### Search over strain along the line at right angles to a shortest lattice vector under uniaxial stress for a target minimum direct gap of Ge2TeSe (single layer)

I wanted to find the strain along the line at right angles to a shortest lattice vector under uniaxial stress at which Ge2TeSe (single layer) had a minimum direct gap of 0.721 eV, to within 0.004 eV, and ran LDA calculations in FLEUR to find it. Before these runs, the structures had already been relaxed with r2SCAN+rVV10. The set of settings open to calculation was -2, -1, 0, +1 and +2 %, and nothing else.

The starting point was −1 %, and the run there gave 0.688 eV. This was too low. With only one result I could not tell which way to move, so the second run was at 0 %, giving 0.699 eV. A straight line through the last two runs reached the target at about +2.0 %. The nearest available setting was +2 %, which gave 0.753 eV. The last two runs, joined by a straight line, pointed to about +0.8 %. The closest setting I could use was +1 %, and it gave 0.719 eV. That matched the target of 0.721 eV within the tolerance, so I stopped.